The question here is at which pressure the lattice parameter b of SrRuO3 (Cmcm) reaches 9.775 Å, within 0.030 Å. Calculations with PET-OMAD-S in UPET are used to answer it. Only the settings 0, 5, 10 and 20 GPa were available for the runs.

The first run, at 0 GPa, gives 9.939 Å.

It is known that pressure usually shortens the lattice parameters. With the present value too high, the next run therefore uses 10 GPa, which yields 9.630 Å.

According to a linear estimate from the last two runs, the target lies near 5.3 GPa. The closest available setting, 5 GPa, gives 9.777 Å.

This is within the tolerance, so the search ends here.